Here the task was to find, among 8 crystals of space group Pmmn that contain nickel, a crystal with a lattice parameter b of 4.997 Å (tolerance 0.070 Å). We worked through them one by one with SevenNet-l3i5 calculations in SevenNet 0.13.0. The mean atomic mass of every candidate was already known and was listed as follows.

```
candidate,mean atomic mass (u)
NiPd,82.6
NiPt,126.9
Ni3Sn,73.7
Ni3Ru,69.3
TaNi3,89.3
FeNi3,58.0
Ni3Pd,70.6
CoNiSi4,38.3
```

Among crystals of space group Pmmn that contain nickel, earlier results showed a higher mean atomic mass mostly going with a smaller lattice parameter b, and that guided which candidate we picked.

1. We picked CoNiSi4 to start with, and it came out at 5.378 Å.
2. With the result above the target, we chose FeNi3, which had a higher mean atomic mass at 58.0 u, and got 4.999 Å.

So this was the crystal we had been looking for.